# Picking a crystal by its volume per atom from crystals of space group P4/mmm

Task: among 10 crystals of space group P4/mmm, find one with a volume per atom of 8.33 Å³ ± 0.70 Å³. Each candidate is calculated separately with PBE in the unnamed plane-wave code. Already available for every candidate is its mean atomic mass:

| candidate | mean atomic mass (u) |
|---|---|
| FeH2O | 18 |
| YBe | 49 |
| Cu5Sn | 73 |
| Ga3Sb5 | 102 |
| Ta2H5 | 52 |
| AgSi2 | 55 |
| As3I | 88 |
| SrAlO4 | 30 |
| Mo5Si2 | 77 |
| RbY2S2 | 65 |

In earlier results for crystals of space group P4/mmm, mean atomic masses and volumes per atom mostly rise together: a higher mean atomic mass, a larger volume per atom. The selection follows this trend. YBe comes first and gives 20.04 Å³. Above the target. Next is FeH2O, whose mean atomic mass is lower at 18 u, with a result of 9.01 Å³. This is the crystal that was looked for. Total: two runs.